At what strain along [001] under uniaxial stress does In2AuSn2 (C2/c) reach a mean nearest-neighbour distance of 2.9061 Å, to within 0.0010 Å? Calculations with PBE in VASP answer this. We can run calculations at 0, +1.2, +2.4 and +3.6 % and at no other settings.

A first calculation at 0 % yields 2.8861 Å.
The value so far is too low. Since stretching a crystal usually moves its atoms apart, the next run moves to +2.4 %, which gives 2.9018 Å.
A linear estimate from the last two runs gives about +3.1 %. The nearest setting we can use is +3.6 %, and it yields 2.9059 Å.
The result lies within the tolerance, which ends the search after three runs.